**Finding the right pressure for a chosen lattice parameter a in LiGe2BiO6 (P4/mmm)**

We look for the pressure that gives LiGe2BiO6 (P4/mmm) a lattice parameter a of 3.727 Å, within 0.003 Å. Each run is an r2SCAN calculation in the unnamed code. Runs were possible at a fixed set of settings only. These were 0, 3, 6, 9 and 12 GPa.

The search begins at 12 GPa, with a result of 3.661 Å. The current value is too low. Here the physics helps, since pressure usually shortens the lattice parameters. The next setting is therefore 9 GPa. It gives 3.676 Å. Fitting a straight line to the last two runs gives about -1.2 GPa. So the next run is at 0 GPa. It gives 3.725 Å. The target is reached, and the search ends after three runs.

For reference, the table shows each run from the search above, in the order they were made.

```json
[
  {"pressure (GPa)": 12, "a (Å)": 3.661},
  {"pressure (GPa)": 9, "a (Å)": 3.676},
  {"pressure (GPa)": 0, "a (Å)": 3.725}
]
```